Which pressure gives AgCl (rock salt) a density of 5.78 g/cm³, within 0.03 g/cm³? Runs with PBE+D4 in CP2K 2026.2 settle it. Calculations can be done at 0, 1.5, 3 and 6 GPa and at no other setting.

At 0 GPa the result is 5.59 g/cm³.

The current value is too low. It is known that pressure raises the density. This points to 1.5 GPa, and the run there gives 5.76 g/cm³. Close enough to the target. Search finished after two runs.